# Crystals that contain indium: locating a target band gap

Given 15 crystals that contain indium, we look for one whose band gap equals 0.5 eV within 0.1 eV, calculating candidates one by one with r2SCANh in VASP 6.6.1. The crystal structures were relaxed beforehand with PBEsol. The table lists the known mean atomic mass of every candidate.

```
candidate	structure	mean atomic mass (u)
TaVIn2O8	Amm2	49.13
In4SbAs3	I-42m	100.73
Al2In2Sb3As	Cmm2	90.48
ScInN2	P-6m2	46.95
ScAlIn2N4	Pm	44.70
GaInAg2O4	P2/m	58.03
Al2Ga3InN6	P31m	38.50
Sc2Al2GaInN6	Cm	34.37
Ga2InN3	R3	49.38
InSb	zinc blende	118.29
AlIn2Sb2As	Imm2	95.84
YScInN3	P3m1	48.45
GaInAs2	P-4m2	83.60
ScAlGaInO6	Cm	35.25
GaInSb2	R3m	107.02
```

In earlier results for crystals that contain indium, crystals with a higher mean atomic mass mostly have a smaller band gap. This rule, which applies to crystals that contain indium, directs the search.

The first candidate is ScAlIn2N4. Its band gap comes out as 2.3 eV.

The result exceeds the target. We therefore choose GaInAs2, whose mean atomic mass is higher (83.60 u), and obtain 0.8 eV.

From the last two results, a linear estimate gives a mean atomic mass of roughly 91.38 u. Among the candidates left, Al2In2Sb3As is nearest with 90.48 u. The result is 1.1 eV.

Contrary to the expected trend, Al2In2Sb3As lies further from the target. The mean atomic mass alone does not decide the outcome, and we proceed. To bring the value down, the next candidate is In4SbAs3, with a higher mean atomic mass, namely 100.73 u. Its result is 0.5 eV.

The result meets the target of 0.5 eV, so this is the crystal that was looked for.